The aim is to find which of 10 crystals that contain phosphorus has a maximum zone-centre phonon frequency without LO shift of 253.1 cm⁻¹, within 20.0 cm⁻¹. The maximum zone-centre phonon frequency without LO shift is calculated for one candidate at a time with PBE in VASP 6.6.1. Earlier calculations provide the bulk modulus of each candidate, as listed below.

```
candidate  structure  bulk modulus (GPa)
Ga3SbAsP        Imm2               56.83
Al3PN2          Imm2              139.08
Al3PN2          P3m1              124.45
AlIn4As4P        R3m               53.36
La2PN         P4/mmm               86.48
Cs2Rb2PI        R-3m                7.37
B4P3N            R3m              180.40
In4SbAsP2         Pm               48.72
K2Sn2SbP        P3m1               23.66
In4SbAsP2      P-42m               49.19
```

The choice was guided by earlier results for crystals that contain phosphorus, among which those with a higher bulk modulus mostly also have a higher maximum zone-centre phonon frequency without LO shift.

Starting with Al3PN2 (P3m1), the calculated maximum zone-centre phonon frequency without LO shift is 688.5 cm⁻¹. Because this is too high, we move to a lower bulk modulus and calculate K2Sn2SbP, whose bulk modulus is 23.66 GPa. This gives 259.6 cm⁻¹. This is within the tolerance, and the search ended after two runs with this crystal.